Calculations with MACE-MPA-0 in MACE are used, one candidate at a time, to find which of 15 crystals that contain yttrium reaches a volume per atom of 27.78 Å³, allowing 1.00 Å³.

The candidates are listed below together with their known mean atomic mass.

```
candidate,mean atomic mass (u)
CsYCdN2 (P-4m2),72.4
SrYPd4C4 (F222),65.0
LuYScAlO6 (R3),43.2
Na2CeYSe4 (C2/m),73.9
YRu3B2 (P6/mmm),69.0
LaYAu2O4 (P-6m2),85.7
LaYH2O4 (Pm),36.7
CsRbCa2Y2Te6 (C2/m),103.5
Y3TaO7 (Cmme),50.9
YTlSeS (R3m),101.1
Y2TaN3O (Immm),59.5
LiY3Te2S3 (P-62m),69.4
LaYAl2O6 (R3),37.8
YScTi2O6 (P2_1/c),32.6
Y2NbBiO7 (Imma),53.8
```

Earlier results for crystals that contain yttrium point to a tendency for the volume per atom to be larger when the mean atomic mass is higher, and the search makes use of this.

The calculation for CsRbCa2Y2Te6, the first candidate, yields a volume per atom of 40.71 Å³.

To bring the result down, a crystal with a lower mean atomic mass is needed, and Na2CeYSe4, with a mean atomic mass of 73.9 u, gives 27.29 Å³.

This meets the target of 27.78 Å³ within the tolerance, so this crystal is the match, after two runs.